## Which of the crystals that contain aluminium has the wanted maximum zone-centre phonon frequency without LO shift

Which of 12 crystals that contain aluminium has a maximum zone-centre phonon frequency without LO shift of 425 cm⁻¹, within 10 cm⁻¹? To find out, I calculated the maximum zone-centre phonon frequency without LO shift with PBE in Quantum ESPRESSO for one candidate after another. From earlier calculations I already have the bulk modulus of every candidate. They are listed here:

| candidate | structure | bulk modulus (GPa) |
|---|---|---|
| Al2InAsP2 | P3m1 | 68.69 |
| AlInCu2O4 | C2/m | 141.16 |
| Sc2AlN3 | P-3m1 | 211.61 |
| Al2SbAs | R3m | 56.06 |
| GaAl3N4 | P-43m | 190.46 |
| AlGaInAs3 | P3m1 | 56.85 |
| LaAlO3 | cubic perovskite | 193.32 |
| AlAs | rock salt | 82.19 |
| AlGa4P5 | I-4 | 78.40 |
| BaSrAl8 | Cmmm | 52.51 |
| Al4N3F3 | C2 | 139.00 |
| Ti2AlCuO6 | R3 | 188.86 |

The choice of candidates follows earlier results for crystals that contain aluminium: there, those whose bulk modulus is higher mostly have a maximum zone-centre phonon frequency without LO shift that is higher as well. I calculated Al4N3F3 first. The result was 811 cm⁻¹. Too high. I picked BaSrAl8 next, with a lower bulk modulus of 52.51 GPa, and obtained 351 cm⁻¹. A straight line through the last two results puts the target at a bulk modulus of about 66.42 GPa. Of the candidates left, Al2InAsP2 comes nearest with 68.69 GPa, and it gave 410 cm⁻¹. Following a straight line through the last two results leads to a bulk modulus of about 72.80 GPa. I ran AlGa4P5, the nearest remaining candidate at 78.40 GPa, and obtained 419 cm⁻¹. This crystal is the one I was looking for, so the search ends here.